**Finding the biaxial strain in the (0001) plane that gives Si3Sn4C9 (P3m1) the mean nearest-neighbour distance we want**

We now use the unnamed code and rVV10 to find out at what biaxial strain in the (0001) plane the mean nearest-neighbour distance of Si3Sn4C9 (P3m1) comes to 1.8907 Å, allowing a tolerance of 0.0004 Å. Only the following settings are available for the runs: 0, +0.8, +1.6 and +2.4 %.

At 0 %, the first run comes out at 1.8817 Å.

At the moment the value is too low. It helps to recall that stretching a crystal usually moves its atoms apart. Following this, we choose +1.6 %, and the result is 1.8877 Å.

A linear estimate from the last two runs points to about +2.40 %. The nearest setting we can use is +2.4 %, and it gives 1.8906 Å.

That is close enough to the target of 1.8907 Å, and we can stop.